This protocol describes a search for the pressure at which the mean nearest-neighbour distance of CoNiRu2Si8 (P4mm) equals 2.3705 Å within 0.0030 Å. All runs use PBE in VASP. Keep in mind that calculations are possible at 0, 3, 6 and 12 GPa and at no other settings.

We start at 12 GPa and obtain 2.3208 Å.
Known from physics: pressure usually brings the atoms closer together. With the current value too low, the search moves to 3 GPa and obtains 2.3570 Å.
From a linear estimate through the two most recent runs, the target should lie at about -0.4 GPa. The next run is at 0 GPa, the nearest available setting, and gives 2.3716 Å.
This lies within the tolerance around the target of 2.3705 Å, so the search ends after three runs.

The table that follows records each run in turn, in the order of execution.

| pressure (GPa) | mean nearest-neighbour distance (Å) |
|---|---|
| 12 | 2.3208 |
| 3 | 2.3570 |
| 0 | 2.3716 |